## Finding the biaxial strain in the (001) plane that gives BaTe2 (I4/mcm) a chosen minimum direct gap

Runs in FLEUR with PBE are used to find the biaxial strain in the (001) plane at which the minimum direct gap of BaTe2 (I4/mcm) comes to 1.20 eV, to within 0.01 eV. Relaxation of the structures was done first, with PBEsol. The choice is restricted to -1, 0, +1 and +2 %.

First run at 0 %: the result is 1.18 eV. Too low. The direction is not yet known, so a second run is made at −1 %. It gives 1.10 eV. This went the wrong way, so +2 % is tried instead. It gives 1.22 eV. The results at 0 % and +2 % bracket the target. At +1 %, between them, the value is 1.20 eV. That meets the target of 1.20 eV within the tolerance, so no further runs are needed.